# Selecting one of the films with (11-20) faces by its electron affinity

In this section, 14 films with (11-20) faces were searched for one with an electron affinity of 3.062 eV to within 0.100 eV. The runs were made one after another with HSE06@PBE in GPAW 26.7.0. Relaxation of the crystal structures had been carried out earlier, with PBE.

The band gap of each candidate was known from earlier calculations and is listed in the following table.

| candidate | crystal structure | film | band gap (eV) |
|---|---|---|---|
| BaGeF6(11-20) | R-3m | 3.7 Å | 8.152 |
| Al2CS(11-20) | P3m1 | 3.5 Å | 2.704 |
| SnPb2SeS2(11-20) | P3m1 | 8.5 Å | 1.574 |
| BP(11-20) | wurtzite | 8.0 Å | 1.919 |
| CdZnS2(11-20) | R3m | 4.0 Å | 3.399 |
| B2PN(11-20) | R3m | 8.7 Å | 1.191 |
| Cs2HF(11-20) | R-3m | 8.8 Å | 3.116 |
| Zn2CdTe3(11-20) | P3m1 | 4.5 Å | 2.895 |
| NaYO2(11-20) | R-3m | 6.8 Å | 4.035 |
| Al2TeC(11-20) | R3m | 5.5 Å | 0.904 |
| Ga3InP4(11-20) | P3m1 | 9.9 Å | 2.142 |
| CaCN2(11-20) | R-3m | 9.3 Å | 3.834 |
| GaInAsP(11-20) | R3m | 8.3 Å | 1.787 |
| CaGaGeH(11-20) | P3m1 | 4.2 Å | 1.005 |

The selection was guided by earlier results for films with (11-20) faces, in which the electron affinity was mostly smaller where the band gap was larger.

Starting with CaGaGeH(11-20), the calculation gave 3.180 eV. This was too high, so a crystal with a larger band gap was taken next: B2PN(11-20), whose band gap was 1.191 eV. It gave 4.086 eV. Against expectation, the result for B2PN(11-20) lay further from the target, showing that the band gap was not all that counted. Further candidates followed. As the value was above the target, Zn2CdTe3(11-20) was calculated next, having a larger band gap, 2.895 eV. It gave 3.029 eV. The crystal examined last was accordingly the one being looked for.